For AlGa (R-3m) I looked for the share of Ga replaced by Tl that gives a density of states near the Fermi level of 0.474 states/eV per atom, accepting a deviation of up to 0.001 states/eV per atom. The calculations were done with PBEsol in VASP. My runs are limited to 0, 25, 50, 75 and 100 %.

A first calculation at 75 % yields 0.471 states/eV per atom. This is below the target, but one run alone does not show the trend. The second run, at 25 %, gives 0.422 states/eV per atom. That step went the wrong way, so I switched to 100 % on the other side. It gives 0.474 states/eV per atom. This value is acceptable, and I stopped the search.